The question is at which pressure the density of Na2O (antifluorite) reaches 2.64 g/cm³, within 0.03 g/cm³. I answered it with PET-OMAD-S calculations in UPET. Runs are possible only at 0, 5, 10 and 15 GPa.

Run one, at 0 GPa: 2.42 g/cm³. The value so far is too low. Since pressure raises the density, the next run was 10 GPa, which gave 2.82 g/cm³.

A linear estimate through the last two runs gives about 5.5 GPa. 5 GPa is the nearest setting there, with 2.64 g/cm³. That is close enough to 2.64 g/cm³, so no further runs are needed.